The aim here is to find at which pressure the minimum direct gap of WGeO5 (I4mm) comes to 3.955 eV, within 0.010 eV. I answer this with GLLB-SC calculations in GPAW. The crystal structures were relaxed beforehand with PBE. Calculations can be carried out only at the following settings: 0, 2, 4 and 8 GPa.

I began at 4 GPa and obtained 4.065 eV.

The result is too high, but one point cannot show the direction of change, so I added a run at 8 GPa. This gave 4.175 eV.

The last two runs, joined by a straight line, point to about 0.0 GPa. At 0 GPa, the closest available setting, I obtained 3.951 eV.

This is close enough to 3.955 eV to fall within the tolerance, so no further runs were needed.

All runs described above are collected below in the order in which they were made.

```
pressure (GPa)  minimum direct gap (eV)
4                                 4.065
8                                 4.175
0                                 3.951
```